# Finding the biaxial strain in the (001) plane that gives AuTe2I (Pmma) its target volume per atom

At which biaxial strain in the (001) plane does the volume per atom of AuTe2I (Pmma) hit 32.4 Å³, within 0.1 Å³? We find out by running r2SCAN calculations in the unnamed plane-wave code. The choice is restricted to the settings we can actually run, which are -2.4, -1.2, 0, +1.2 and +2.4 %.

Starting point: -1.2 %, which gives 31.6 Å³.

So far the result is too low. We know that stretching a crystal usually gives it more volume, so that points to 0 % as the next setting. It gives 32.0 Å³.

A linear estimate from the last two points puts the target near +1.2 %, so we run the closest setting, +1.2 %, and get 32.4 Å³.

The search ends here, since this is within the tolerance. Total: three runs.

To keep things easy to follow, all runs so far are collected below in the order they were done.

```
strain (%)  volume per atom (Å³)
-1.2                        31.6
0                           32.0
1.2                         32.4
```